For NbC (rock salt), the pressure was sought at which the change in volume per atom equalled -1.151 % to within 0.200 %. All runs used PBE in VASP. No runs could be made outside the settings 2.5, 5, 7.5 and 10 GPa.

The first run, at 2.5 GPa, gave -0.822 %. Since the first run was already at the limit of the range and gave too high a value, the remaining settings all lay in one direction. 5 GPa was selected next. Result: -1.602 %. Between the neighbouring settings 2.5 GPa and 5 GPa the result crossed -1.151 %, but no available setting came within the tolerance. The best result was -0.822 %, from 2.5 GPa. A linear estimate placed the crossing near 3.6 GPa.